A crystal with a given minimum direct gap among crystals of space group P6_3mc

We search 9 crystals of space group P6_3mc for a minimum direct gap of 4.10 eV, within 0.10 eV. Each candidate is calculated in turn with r2SCAN+rVV10 in VASP 6.6.1. The geometries used here come from a prior r2SCAN relaxation.

The mean atomic mass of each candidate is already known. It is listed below.

| candidate | mean atomic mass (u) |
|---|---|
| ZnSe | 72.18 |
| ZnTe | 96.49 |
| Ca2SiO4 | 24.61 |
| SiGe | 50.36 |
| CsTaS3 | 82.01 |
| MgHgSe2 | 95.71 |
| ZnS | 48.72 |
| TiC | 29.94 |
| MgS | 28.18 |

Among crystals of space group P6_3mc, earlier results link a higher mean atomic mass to a smaller minimum direct gap in most cases. We use this to choose.

The first candidate is ZnTe. Its minimum direct gap comes out at 1.78 eV. To bring the value up, a crystal with a lower mean atomic mass is chosen. This is ZnS (48.72 u), which gives 2.70 eV. The result falls short of the target. We move to MgS, with a lower mean atomic mass of 28.18 u, and get 4.08 eV. That is within the tolerance, so this crystal is the one sought. The search took three runs.